### Searching over the pressure for a chosen mean nearest-neighbour distance of ZnO (wurtzite)

Which pressure brings the mean nearest-neighbour distance of ZnO (wurtzite) to 1.9895 Å, give or take 0.0050 Å? The calculations below, done with PBE in VASP, settle it. As for the grid, it covers 0, 5, 10 and 20 GPa and nothing in between, since no other settings could be run.

A first run at 0 GPa yields 2.0032 Å. The value so far is too high. Since pressure usually brings the atoms closer together, the next setting to try is 5 GPa, which gave 1.9796 Å. Neither 0 GPa nor 5 GPa gets within tolerance, although 1.9895 Å lies between their results and no setting sits between them. Best of the two is 5 GPa with 1.9796 Å. Linear interpolation suggests the target corresponds to about 2.9 GPa.